### Searching crystals that contain antimony for a target band gap

Which of 10 crystals that contain antimony has a band gap of 0.82 eV, within 0.03 eV? The band gap is calculated with PBEsol in VASP, one candidate at a time. Before the search, the formation energy of each candidate is known from previous calculations, as listed below.

| candidate | structure | formation energy (eV/atom) |
|---|---|---|
| AlGa2SbP2 | Cm | −0.3105 |
| Zn4Sn4Sb2AsP5 | P1 | −0.1091 |
| Ga5Sb3AsP | R3m | −0.1602 |
| SrCu3AuSb2 | R3m | −0.2571 |
| K2BiSbTe4 | C2/m | −0.5522 |
| Mn4Co8PbSb3 | Pm-3m | −0.0155 |
| GeBiSbSe4 | I-4m2 | −0.2003 |
| SbAs | C2 | 0.0488 |
| Al8Sb3AsP4 | R3m | −0.3089 |
| B4SbAsP2 | Cm | −0.0320 |

Earlier results for crystals that contain antimony show that those with a higher formation energy mostly have a smaller band gap. This guides the choice of the next candidate.

1. The calculation for Ga5Sb3AsP, the first candidate, gives 0.00 eV.
2. Too low, so we move to a lower formation energy. For K2BiSbTe4, with −0.5522 eV/atom, the result is 0.81 eV.

This is the crystal sought. It was found after two runs.